For Mg2CdHgTe4 (P3m1), we search for the thickness of a film with (11-20) faces that gives an electron affinity of 3.63 eV within 0.03 eV. The calculations use PBEsol in the unnamed code. Only the settings 4.6, 6.9, 9.2 and 11.4 Å are open to calculation.

At 4.6 Å, the first run yields 3.33 eV.

A first result below the target at the outermost setting leaves only one direction open. The search therefore turns to 6.9 Å and finds 3.63 eV.

The result meets the target within the tolerance, and the search stops after two runs.